At which strain along [100] under uniaxial stress does the uniaxial stress of Ti3Al5 (Pmmm) reach -2.92 GPa, within 0.30 GPa? Calculations with PBEsol in GPAW 26.7.0 answer this. No setting other than -2, -1, +1 and +2 % can be run.

A first calculation at +1 % yields 1.59 GPa. Because more stretching needs more tensile stress, a result that is too high points to -2 %. That run gives -2.93 GPa. That is within tolerance, so no further run is needed. The search took two runs. An interpolated setting of about -1.99 % would give exactly -2.92 GPa.